### Setting the lattice parameter a of Ba2ZrRuO6 (P4/mmm) by variation of pressure

The question is at which pressure the lattice parameter a of Ba2ZrRuO6 (P4/mmm) reaches 4.0706 Å, within 0.0020 Å. Calculations with r2SCAN in VASP are used to answer it. Calculations could be carried out only at the following settings: 0, 1.5, 3, 4.5 and 6 GPa.

The series began at 0 GPa, with a result of 4.1161 Å.
Given that pressure usually shortens the lattice parameters, a value that is too high indicates on which side the next setting should lie. Accordingly, 1.5 GPa was chosen and gave 4.1042 Å.
A straight line through the last two runs reaches the target at about 5.7 GPa. The nearest available setting, 6 GPa, gave 4.0715 Å.
The result agrees with the target of 4.0706 Å within the tolerance, so no further runs are needed. The search took three runs.